Which of 9 crystals that contain nitrogen has a shear modulus of 74.2 GPa, within 4.0 GPa? To answer this, the shear modulus of one candidate after another is calculated with PET-OMAD-S in UPET 0.3.1.

For each candidate, the formation energy has been computed before. The following table lists these values.

\begin{tabular}{lr}
\hline
candidate & formation energy (eV/atom) \\
\hline
Y2Sc4InN7 (Cm) & -1.67 \\
Al2PN (P-4m2) & -0.76 \\
ZrHf2TiN4 (Cm) & -1.94 \\
Zn3GaN4 (P-43m) & 0.25 \\
HfV3N4 (Pm-3m) & -1.30 \\
YScAl4N6 (Cm) & -1.54 \\
ScZr3N4 (Pm-3m) & -2.04 \\
Al2GaIn2N5 (I-4m2) & -0.67 \\
Zr5Hf3C2N6 (Pm) & -1.74 \\
\hline
\end{tabular}

The search is guided by a trend seen in earlier results for crystals that contain nitrogen, where a higher formation energy mostly comes with a lower shear modulus.

1. The search starts with Zr5Hf3C2N6. Its calculated shear modulus is 145.8 GPa.
2. To bring the value down toward the target, we move to a higher formation energy with Al2GaIn2N5, whose formation energy is −0.67 eV/atom. Its result is 76.3 GPa.

That value is close enough to the target of 74.2 GPa, so this crystal is the one sought.